The aim is to find the pressure at which the lattice parameter c of Nb2AsNO (P2/m) reaches 6.34 Å, within 0.01 Å. This is determined by a series of PBEsol calculations in VASP. Calculations are available only at the following settings: 0, 2, 4 and 6 GPa.

The search begins at 4 GPa, where the result is 6.37 Å. The result up to this point is too high. Given that pressure usually shortens the lattice parameters, the setting 6 GPa is examined next. It gives 6.34 Å. With this result inside the tolerance, the search is complete after two runs.